**AlInAs2 (P-4m2): adjusting share of As replaced by P to obtain a required lattice parameter c**

This brief records a search for the share of As replaced by P that brings the lattice parameter c of AlInAs2 (P-4m2) to 5.95 Å, to within 0.01 Å, using SevenNet-l3i5 as implemented in SevenNet. Only the settings 0, 25, 50, 75 and 100 % are accessible to the calculations.

The first run, at 75 %, gives 5.83 Å. Being too low, the result calls for a second run to establish the direction. At 100 %, the value is 5.78 Å. On a linear estimate from the last two runs, about 15 % is required. The run at 25 %, closest to this, gives 5.91 Å. The straight line through the previous two results meets the target at about 2 %. Taking the nearest available setting, 0 %, the value obtained is 5.97 Å. The results for the adjacent settings 0 % and 25 % enclose the target of 5.95 Å, yet both lie outside the tolerance. The search thus ends without a match. The better of the two is 0 %, at 5.97 Å. Linear interpolation between the results indicates a crossing at about 8 %.